**Finding the share of As replaced by P that gives Al3Ga2InAs6 (Cm) a chosen band gap**

The task is to find the share of As replaced by P at which the band gap of Al3Ga2InAs6 (Cm) reaches 0.897 eV, within 0.040 eV. We answer this with PBEsol calculations in Quantum ESPRESSO. Only the settings 0, 33.3, 50, 75 and 100 % can be used for runs.

The search begins with a run at 100 %, which gives 1.363 eV.

The first run used the setting at one end of the available range, and its result was too high. That leaves only the settings on one side, so the workflow moves on to 50 %, which gives 1.040 eV.

A linear estimate based on the last two runs points to about 28 %. At 33.3 %, the closest setting available, we obtain 0.876 eV.

With 0.876 eV at 33.3 %, the target is met, after three runs.